Which of 10 crystals of three elements has a minimum direct gap of 1.877 eV, within 0.100 eV? The minimum direct gap is calculated with HSE03 in VASP, one candidate at a time. Before these calculations, the structures had been relaxed with another method, PBEsol.

The following table gives the mean atomic mass, which is known in advance for all candidates:

```
candidate  structure  mean atomic mass (u)
Ge2TeS            Cm                    76
CdZnS2           R3m                    60
YAlO3           R-3c                    33
YbMg2Sb2       P-3m1                    93
Ag6TeO6          R-3                    67
CsCu2Cl3        Cmcm                    61
GaAlN2        P4/mmm                    31
GaAlN2         P-4m2                    31
Al2PN         Pmn2_1                    25
Pb7Se3S4        R-3m                   130
```

For crystals of three elements, the mean atomic mass and the minimum direct gap mostly move in opposite directions in earlier results, with a higher mean atomic mass going with a smaller minimum direct gap. The choice below follows this.

1. Starting with YAlO3, the result is 6.621 eV.
2. That is too high, so the next candidate should have a higher mean atomic mass: Pb7Se3S4, with 130 u. It gives 0.587 eV.
3. Since the result is too low, we pick a crystal with a lower mean atomic mass, namely YbMg2Sb2 (93 u), and get 1.859 eV.

Here the search ends, since this is the crystal we wanted.